# Worked example: which biaxial strain in its plane yields the wanted mean nearest-neighbour distance for Tl2ICl (single layer)

Problem: at which biaxial strain in its plane does the mean nearest-neighbour distance of Tl2ICl (single layer) reach 3.09 Å, within 0.01 Å? We answer this with calculations using PBE in GPAW. Runs are possible only at the settings 0, +1.5, +3 and +6 %.

Step 1: run at 0 %. The value is 3.14 Å. The first setting lies at the end of the range. Its value is too high. So the search continues on the one side that is left, with +3 %. This gives 3.09 Å. That is close enough to 3.09 Å. No further run is needed.